The aim is to find, among 9 crystals of space group R-3m that contain carbon, a crystal whose density of states near the Fermi level is 0.622 states/eV per atom to within 0.010 states/eV per atom. Candidates are calculated one after another using PBEsol in Elk. Prior to these calculations, all structures were relaxed using r2SCAN.

For all candidates, the mean atomic mass is available in advance, as follows.

| candidate | mean atomic mass (u) |
|---|---|
| ScNbC2 | 40.47 |
| TiVC2 | 30.71 |
| NbVC2 | 41.97 |
| Zr5C2N3 | 52.22 |
| Ta2C | 124.64 |
| TiNbC2 | 41.20 |
| Zr2C | 64.82 |
| Hf2C | 123.00 |
| ZrNbC2 | 52.04 |

Earlier results for crystals of space group R-3m that contain carbon show that those with a higher mean atomic mass mostly also have a higher density of states near the Fermi level. This relation guides the choice of the next candidate.

For the first candidate, TiVC2, the density of states near the Fermi level comes out as 0.414 states/eV per atom. The value lies below the target. Moving to a higher mean atomic mass, the next choice is Zr2C (mean atomic mass: 64.82 u), with the result 0.548 states/eV per atom. Being too low, the last result points to a higher mean atomic mass. Hf2C, with 123.00 u, is calculated next and gives 0.583 states/eV per atom. The result is too low, so a crystal with a higher mean atomic mass is taken next: Ta2C, with a mean atomic mass of 124.64 u. It gives 0.626 states/eV per atom. With this result inside the tolerance, the crystal is identified and the search stops.